**The share of W replaced by Ta at which W2Mo (Fmmm) reaches a given density**

The task here is to find the share of W replaced by Ta at which the density of W2Mo (Fmmm) comes to 14.89 g/cm³, within 0.07 g/cm³. We answer it by calculation with SevenNet-0 in SevenNet. We are restricted to the settings 0, 25, 50, 75 and 100 %, since these are the only ones for which calculations can be run.

The first run, at 0 %, gives 15.90 g/cm³. The first run used a setting at one end of the available range, and its value came out too high. Only the settings on one side of it therefore remain, and the next is 50 %, which gives 15.25 g/cm³. By a linear estimate from the two latest runs the target lies at about 78 %, so the next run is made at 75 %, the nearest setting available. It gives 14.90 g/cm³. That is within the tolerance. The answer is 75 %, with a value of 14.90 g/cm³, found after three runs.

For reference, the runs are gathered below in the sequence in which they were performed.

```
share replaced (%)  density (g/cm³)
0                             15.90
50                            15.25
75                            14.90
```